The question here is at which biaxial strain in the (001) plane the mean nearest-neighbour distance of MgZnO2 (Pmn2_1) reaches 1.9708 Å, within 0.0005 Å. We answer it with rigid-ion Morse calculations in LAMMPS. You can choose from -0.8, 0, +0.8 and +1.6 %. Other settings cannot be run.

Our first setting is 0 %, which gives 1.9656 Å. So far the value is too low, and stretching a crystal usually moves its atoms apart. That points to +1.6 % as the next setting, and it gives 1.9723 Å. We now know the target falls between 0 % and +1.6 %. At +0.8 %, between the two, we get 1.9696 Å. Between +0.8 % and +1.6 %, two adjacent settings, the result crosses 1.9708 Å, but neither lands within the tolerance. The nearest result is 1.9696 Å, from +0.8 %. Interpolating linearly between them gives an estimate of about +1.16 %.